Finding a match for a specified estimated Vickers hardness among crystals of space group C222

The goal was to identify which of 10 crystals of space group C222 has an estimated Vickers hardness of 17.90 GPa to within 0.30 GPa. For this purpose, the estimated Vickers hardness was calculated with MACE-MPA-0 in MACE, one candidate after another.

Earlier calculations provide the bulk modulus for each candidate, and these values are collected in the following table.

| candidate | bulk modulus (GPa) |
|---|---|
| In3As2P | 58.33 |
| Al2B4PN5 | 216.10 |
| AlGa2In3As4P2 | 62.99 |
| Ga4B2SbAsP4 | 70.76 |
| Al2B4P5N | 119.46 |
| Ga3In3As4P2 | 60.62 |
| Al3P2N | 106.09 |
| B6SbAsP4 | 157.96 |
| Al3In3As4P2 | 69.10 |
| Al4Ga2SbAs4P | 72.70 |

Earlier results for crystals of space group C222 show that those with a higher bulk modulus mostly also have a higher estimated Vickers hardness, and this trend guided the choice among the candidates.

We began with AlGa2In3As4P2, for which the calculation yields 4.17 GPa.

The value falls short of the target, and we therefore selected Al2B4PN5, whose bulk modulus of 216.10 GPa is higher. Its calculation gives 17.86 GPa.

With agreement within the tolerance, this crystal is the one sought, found after two runs.